A search is made among 16 crystals that contain beryllium for a volume per atom of 7.1 Å³, within 0.6 Å³. One candidate at a time is calculated, with PBE in VASP. For guidance, the already known mean atomic mass of every candidate is tabulated below.

| candidate | structure | mean atomic mass (u) |
|---|---|---|
| Be3Br | P1 | 26.74 |
| BaBe3 | Fm-3m | 41.09 |
| DyBe | P4_2/ncm | 85.76 |
| Be4Cd4Te5O3 | P1 | 73.23 |
| Be3Se | I4/mmm | 26.50 |
| BeB | Cmcm | 9.91 |
| BeRe2 | rutile | 127.14 |
| Be8H | P-6m2 | 8.12 |
| Be2WN3 | P-3m1 | 40.65 |
| BeS | P4_32_12 | 20.54 |
| Be3Te2Se | Imm2 | 60.20 |
| Be2Sb | I4/mmm | 46.59 |
| Be2CdS3 | P4/mmm | 37.77 |
| ZnBe3Se | P1 | 34.28 |
| Be7Te | P-62m | 23.84 |
| ErBe | P6/mmm | 88.14 |

Among crystals that contain beryllium, a higher mean atomic mass has mostly gone with a larger volume per atom in earlier results. The choice is guided by this.

ZnBe3Se is calculated first. Its volume per atom comes out as 13.9 Å³. Above target, so the next candidate has a lower mean atomic mass: Be8H at 8.12 u, giving 7.6 Å³. The target of 7.1 Å³ is met by this crystal. The search is complete after two runs.